Our task is to find the biaxial strain in the (11-20) plane at which MgHCl (P6_3/mmc) has a minimum direct gap of 2.60 eV, within 0.01 eV. Calculations with LDA, run in SIESTA 5.4.2, will answer it. The atomic positions and cell shapes come from an earlier relaxation with r2SCAN. We can carry out runs at 0, +0.75, +1.5 and +2.25 % and at no other settings.

Starting at 0 %, we find 2.65 eV. An extreme setting was used first, and it produced a value above what we want. The search can only go one way from there. The next run, with +0.75 %, gives 2.60 eV. The search is finished, since this value is close enough to 2.60 eV. It took two runs.